This section asks which biaxial strain in the (0001) plane gives LuYO3 (P3m1) a band gap of 6.645 eV, within 0.010 eV, and answers it with PBE0@PBE calculations in GPAW 26.7.0. The crystal structures had been relaxed beforehand with r2SCAN. Calculations can be done at -3, -2, -1 and 0 % and at no other setting.

The first value, obtained at 0 %, is 6.613 eV. A value that is too low at the outermost setting leaves a single direction open. The search therefore continues with -2 % and obtains 6.722 eV. The last two runs, joined by a straight line, point to about -0.6 %. At -1 %, the nearest setting available, the result is 6.663 eV. No available setting meets the target. The target of 6.645 eV falls between the results of the neighbours -1 % and 0 %, neither of which is close enough, and the nearer one is -1 % at 6.663 eV. Linear interpolation places the target at about -0.6 %.